Finding the biaxial strain in the (0001) plane that gives InBO3 (R-3c) a chosen minimum direct gap

At which biaxial strain in the (0001) plane does the minimum direct gap of InBO3 (R-3c) reach 4.138 eV, within 0.010 eV? Calculations with r2SCAN+rVV10 in VASP 6.6.1 answer this. All structures had first been relaxed, using PBEsol. The choice is limited to -1.5, -1, -0.5 and 0 %, since runs are possible only there.

Starting at -1.5 %, the value is 4.167 eV.

At the first setting, which lies at one end of those available, the value is too high. It follows that the next candidate is -1 %. This run gives 4.119 eV. The search ends without a match. Settings -1.5 % and -1 % are neighbours whose results enclose 4.138 eV, yet both miss the tolerance. The best available is -1 % (4.119 eV), and interpolating between the two gives about -1.20 %.